To find the pressure at which the density of CaZrO3 (cubic perovskite) is 4.41 g/cm³, within 0.01 g/cm³, I ran a series of calculations with PET-OMAD-S in UPET. I should add that I can only run the calculations at 0, 1.5, 3 and 6 GPa and at nothing in between.

To begin with I tried 0 GPa, which gave 4.33 g/cm³. The value so far was too low, and since pressure raises the density, the next setting had to lie on the side that corrects this. I chose 1.5 GPa, which gave 4.37 g/cm³.

A linear estimate from the last two runs gives roughly 3.0 GPa, and since 3 GPa is the nearest available setting, I ran that and obtained 4.41 g/cm³. Since this lies within the tolerance, the search was complete after three runs.